We calculate the net spin moment per atom of 10 crystals of space group Pmm2 with PBE in the unnamed plane-wave code, one candidate at a time, until one comes within 0.020 μB of 0.528 μB.

The table below lists the density of states near the Fermi level of each candidate, taken from earlier calculations.

```json
[
  {"candidate": "CoNiSi2", "DOS within 0.2 eV of the Fermi level (states/eV per atom)": 0.36},
  {"candidate": "TiRuPb2O6", "DOS within 0.2 eV of the Fermi level (states/eV per atom)": 0.36},
  {"candidate": "NbCo2Ni", "DOS within 0.2 eV of the Fermi level (states/eV per atom)": 0.90},
  {"candidate": "ScHf2V", "DOS within 0.2 eV of the Fermi level (states/eV per atom)": 1.10},
  {"candidate": "Co2NiMo", "DOS within 0.2 eV of the Fermi level (states/eV per atom)": 1.18},
  {"candidate": "ScZr2V", "DOS within 0.2 eV of the Fermi level (states/eV per atom)": 1.18},
  {"candidate": "MnCo2Ni", "DOS within 0.2 eV of the Fermi level (states/eV per atom)": 1.47},
  {"candidate": "ZrVN2", "DOS within 0.2 eV of the Fermi level (states/eV per atom)": 0.64},
  {"candidate": "CoNiGe2", "DOS within 0.2 eV of the Fermi level (states/eV per atom)": 0.47},
  {"candidate": "CoNiSn2", "DOS within 0.2 eV of the Fermi level (states/eV per atom)": 0.57}
]
```

The search draws on a trend seen in earlier results for crystals of space group Pmm2: a higher density of states near the Fermi level mostly comes with a larger net spin moment per atom.

First up is ScHf2V. The calculation gives a net spin moment per atom of 0.241 μB. Since we fell short, the next choice is MnCo2Ni, with a higher density of states near the Fermi level of 1.47 states/eV per atom. Its result is 1.390 μB. We need to come down, so we try Co2NiMo, whose density of states near the Fermi level of 1.18 states/eV per atom is lower. The calculation gives 0.529 μB. This is the crystal we were looking for, and the search ends here.